At which thickness of a film with (001) faces does the band gap of MgZnO2 (I4_1/amd) reach 1.24 eV, within 0.01 eV? Calculations with PBEsol in VASP 6.6.1 answer this. We can run at 4.3, 6.4, 8.5 and 10.6 Å. No other settings are possible.

The first run, at 6.4 Å, gives 1.28 eV. Too high so far. To find the direction, we try 8.5 Å. The result is 1.35 eV. Wrong direction. The next run goes to the other side, at 4.3 Å, and yields 1.23 eV. The result lies within the tolerance. No further runs are needed.